Finding the biaxial strain in the (111) plane at which HfN (rock salt) reaches a target density

For HfN (rock salt), the biaxial strain in the (111) plane is sought at which the density comes to 13.380 g/cm³, with a tolerance of 0.030 g/cm³. Each run is a PET-OMat-S calculation in UPET. Calculations are available only at 0, +1.2, +2.4 and +3.6 %.

The initial run is made at 0 % and gives 13.719 g/cm³. So far the value is too high. It is known that stretching a crystal usually lowers its density. The next run accordingly used +2.4 % and obtained 13.366 g/cm³. This satisfies the tolerance around the target 13.380 g/cm³, and the search concludes after two runs.